Finding the strain along [1-100] under uniaxial stress at which Si (P6_3/mmc) reaches a target mean nearest-neighbour distance

Target: a mean nearest-neighbour distance of 2.3636 Å ± 0.0006 Å for Si (P6_3/mmc). Runs with SCC-DFTB in DFTB+ vary the strain along [1-100] under uniaxial stress until the target is met. Runs are possible only at -1, -0.5, 0, +0.5 and +1 %.

Starting at +0.5 %, the calculation returns 2.3652 Å.

With the value too high, the search turns to 0 %, because stretching a crystal usually moves its atoms apart. The run gives 2.3636 Å.

This lies within the tolerance, so the search ends after two runs.